Calculations with PBEsol in VASP 6.6.1, made for one candidate at a time, are to find which of 11 films with (10-10) faces has a surface energy of 2.783 J/m², within 0.080 J/m². The mean nearest-neighbour distance of every candidate is known from previous calculations and is collected in the following table.

```
candidate      crystal structure    film  mean nearest-neighbour distance (Å)
PtTe2(10-10)           CdI2 type  10.5 Å                                2.644
MoB2(10-10)             P6_3/mmc   5.0 Å                                1.815
NaSrAs(10-10)              P-62m  13.5 Å                                2.995
Os(10-10)                    hcp  11.8 Å                                2.645
NiRuSi(10-10)              P-62m  17.3 Å                                2.397
NiCu(10-10)                 R-3m   5.0 Å                                2.404
In3Ag2(10-10)              P-3m1   8.1 Å                                2.785
CrSb(10-10)            NiAs type  13.7 Å                                2.679
Si2C(10-10)                P-3m1   5.5 Å                                1.849
TiMoN2(10-10)              P-3m1   4.9 Å                                2.032
NiBi(10-10)            NiAs type   7.1 Å                                2.572
```

Among films with (10-10) faces, a larger mean nearest-neighbour distance has mostly gone together with a lower surface energy in earlier results, and the choice of candidates follows this trend.

1. First, NiBi(10-10) is calculated. Its surface energy comes out as 0.892 J/m².
2. This is too low, so a crystal with a smaller mean nearest-neighbour distance comes next: Si2C(10-10), with a mean nearest-neighbour distance of 1.849 Å. It gives 1.475 J/m².
3. The result is too low. The next candidate therefore has a smaller mean nearest-neighbour distance: MoB2(10-10), at 1.815 Å, which gives 2.795 J/m².

This crystal is therefore the one sought, and the search ends.